# Which of the crystals that contain sulfur has the wanted shear modulus

This entry searches 10 crystals that contain sulfur for one with a shear modulus of 7.67 GPa, allowing 0.70 GPa. I calculate candidates in turn with rVV10, using the unnamed code.

Below, the candidates are listed with their volume per atom, taken from earlier calculations.

```
candidate,structure,volume per atom (Å³)
GeSnSeS,Pm,25.6
W4Te5S3,P3m1,23.2
ReSeS,R3m,19.5
PdSiS3,C2/m,21.2
SnTeS,P4_2mc,31.6
TiSn2TeSeS4,Cm,25.2
As3PS6,Pm,22.1
NbMoS4,P-6m2,19.3
Al4TeSeS2,P3m1,25.4
InSbS,C2/m,30.2
```

For crystals that contain sulfur, those whose volume per atom is larger have mostly had a shear modulus that is lower, according to earlier results. That guides which candidate comes next.

First candidate: GeSnSeS, with a shear modulus of 16.36 GPa.

Above target. The next choice is InSbS, with a larger volume per atom of 30.2 Å³, giving 9.82 GPa.

Since the value is too high, a larger volume per atom is needed. SnTeS has 31.6 Å³ and gives 7.21 GPa.

The search ends with SnTeS, which gives 7.21 GPa, close enough to 7.67 GPa, after three runs.